## Screening crystals that contain tungsten for a given density

We search 12 crystals that contain tungsten for a density of 9.94 g/cm³, within 0.20 g/cm³. Each candidate is calculated in turn with MACE-MPA-0 in MACE 0.3.16.

The known mean atomic mass of the candidates is as follows.

| candidate | mean atomic mass (u) |
|---|---|
| WPb2 (P6_222) | 199.41 |
| NiWSi2 (P4/mmm) | 74.68 |
| Al5RuW2 (P4/mmm) | 75.46 |
| NbW2Mo2 (Fmmm) | 130.50 |
| Ti2VW3N6 (Imm2) | 65.19 |
| WSnS4 (Imma) | 71.80 |
| Nb2W2C3N (Fmm2) | 75.44 |
| TaCo6W (Fm-3m) | 89.80 |
| Ti4W3MoC4N4 (P3m1) | 58.94 |
| Al5CoW2 (P4/mmm) | 70.19 |
| W3MoSi8 (Cmmm) | 72.68 |
| Nb5W (P2/m) | 108.06 |

In earlier results for crystals that contain tungsten, the mean atomic mass and the density mostly rise together. A higher mean atomic mass thus points to a higher density. This guides the choice. WSnS4 is calculated first. It gives 5.37 g/cm³. The result is too low. We turn to a higher mean atomic mass and choose Nb5W (108.06 u). It yields 10.05 g/cm³. This is the crystal that was looked for. The search took two runs.